Which of 16 point defects in crystals that contain oxygen has a change in volume per atom of 2.923 %, within 0.200 %? We answer this by calculating the change in volume per atom with SevenNet-l3i5 in SevenNet, one candidate after the other. The table below lists the distance to the site's neighbours of every candidate, as known from earlier calculations.

```
candidate	crystal structure	defect	mean distance to neighbours (Å)
YTaO4	P2/c	6.25% N	1.984
ZrNbO4	P-4m2	F-doped, cell of 24 atoms	2.146
Ta2VO6	P4_2/mnm	Nb-doped, cell of 36 atoms	2.023
Mg2ZnO3	I4/mmm	6.67% N, +0.75% biaxial strain in the (001) plane	2.104
LiGaO2	R-3m	N-doped, cell of 28 atoms	2.138
MgO	Pm-3n	Au-doped, cell of 24 atoms	2.333
Mg2ZnCdO4	P3m1	F-doped, cell of 32 atoms	2.297
Na3VO4	I-42m	Hf-doped, +2.4% biaxial strain in the (001) plane, cell of 32 atoms	1.961
PtIrO4	Cmmm	F-doped, cell of 24 atoms	2.109
IrO2	P4_2/mnm	H-doped, cell of 24 atoms	1.993
AlCo4SiO8	F-43m	Sn-doped, cell of 28 atoms	2.089
SiGeSn2O8	Imm2	16.7% Bi	2.181
SrTiO3	I4/mcm	Si-doped, cell of 40 atoms	2.276
LaZnPO	P4/nmm	Bi-doped, −2.4% biaxial strain in the (001) plane, cell of 32 atoms	2.805
GaInO3	P6_3/mmc	Al-doped, cell of 40 atoms	2.007
MnAlO3	P-1	N-doped, cell of 30 atoms	1.948
```

In earlier results for point defects in crystals that contain oxygen, the change in volume per atom has mostly been larger where the distance to the site's neighbours is larger, so the distance to the site's neighbours serves as a guide for picking candidates.

1. Our first calculation, for N-doped LiGaO2, gives a change in volume per atom of 0.677 %.
2. Too low, so we choose a larger distance to the site's neighbours. The next candidate is Au-doped MgO (2.333 Å), which gives 2.819 %.

This is the crystal the search was looking for.